We want to find the biaxial strain in the (001) plane at which AlHO2 (Pmn2_1) has a minimum direct gap of 8.313 eV, to within 0.050 eV. The calculations use HSE06 in VASP 6.6.1. Before these calculations, the crystal structures were relaxed with a different method, PBEsol. In this set of calculations, runs are possible at -1.5, 0, +1.5 and +3 % and nowhere in between.

At 0 %, the first result is 8.023 eV.

Too low so far. A second run at -1.5 %, to learn the direction, gives 8.312 eV. This lands close enough to 8.313 eV, and we stop.